Using PBEsol in VASP, we calculate the Debye temperature of one candidate after another from 15 crystals with the zinc-blende structure until one comes within 20 K of 182 K.

The following table shows the volume per atom of the candidates, as found in earlier calculations.

```json
[
  {"candidate": "InBi", "volume per atom (Å³)": 38.0},
  {"candidate": "NiS", "volume per atom (Å³)": 15.3},
  {"candidate": "BAs", "volume per atom (Å³)": 13.6},
  {"candidate": "MnSe", "volume per atom (Å³)": 24.6},
  {"candidate": "AlSb", "volume per atom (Å³)": 29.3},
  {"candidate": "TaC", "volume per atom (Å³)": 13.8},
  {"candidate": "NbC", "volume per atom (Å³)": 13.8},
  {"candidate": "CsF", "volume per atom (Å³)": 34.4},
  {"candidate": "SiGe", "volume per atom (Å³)": 21.2},
  {"candidate": "ZnS", "volume per atom (Å³)": 19.2},
  {"candidate": "ZnSe", "volume per atom (Å³)": 22.4},
  {"candidate": "GaAs", "volume per atom (Å³)": 22.7},
  {"candidate": "AlAs", "volume per atom (Å³)": 22.9},
  {"candidate": "MgO", "volume per atom (Å³)": 11.9},
  {"candidate": "CuBr", "volume per atom (Å³)": 21.8}
]
```

Within crystals with the zinc-blende structure, earlier calculations suggest that a larger volume per atom usually comes with a lower Debye temperature. That tendency guides which candidate is tried next.

First, NbC is calculated, giving 456 K.

The result is above the target. We therefore move to a larger volume per atom and take MnSe (24.6 Å³), which gives 187 K.

This crystal is therefore the one we were looking for, and no further candidates need checking.